Screening of crystals that contain gold for a chosen density

Which of 10 crystals that contain gold comes to a density of 9.3 g/cm³, within 0.3 g/cm³? Calculations with PBE in GPAW, made one candidate at a time, answer this.

The mean atomic mass of each candidate is already known and is listed below.

| candidate | structure | mean atomic mass (u) |
|---|---|---|
| SrAuSi3 | I4mm | 73.77 |
| TiCu2Au | F-43m | 92.98 |
| Li2Cd4CuAu | R3m | 90.50 |
| La2AlAgAu4 | R-3m | 150.07 |
| AuPdSnBi | P3m1 | 157.77 |
| InAuSn8 | C222 | 126.15 |
| CuAu3Pd | P3m1 | 152.18 |
| ZrAu2 | I4/mmm | 161.72 |
| Rb2InAuBr6 | Fm-3m | 96.22 |
| CuAu2Sn3 | P-3m1 | 135.60 |

Earlier results for crystals that contain gold show that those with a higher mean atomic mass mostly have a higher density, and I used this to guide the choice.

I began with ZrAu2, which gave 14.0 g/cm³.

This is too high, so I turned to a crystal with a lower mean atomic mass: Rb2InAuBr6, whose mean atomic mass is 96.22 u. It gave 4.7 g/cm³.

A straight line through the last two results put the target at a mean atomic mass of about 128.62 u. Of the remaining candidates, InAuSn8 came nearest (126.15 u) and gave 7.6 g/cm³.

I estimated the required mean atomic mass at about 143.70 u with a straight line through the last two points. La2AlAgAu4, at 150.07 u, was the closest match left and gave 10.9 g/cm³.

From the last two results, a linear estimate pointed to a mean atomic mass of about 138.47 u. Among the remaining candidates, CuAu2Sn3 was closest, with 135.60 u, and its result was 10.1 g/cm³.

The search produced no crystal with the desired property. The closest value, 10.1 g/cm³, was obtained for CuAu2Sn3. According to the computed results and the selection rule, a suitable crystal should have a mean atomic mass between 126.15 u and 135.60 u, but none of the candidates still untried has a mean atomic mass in that range.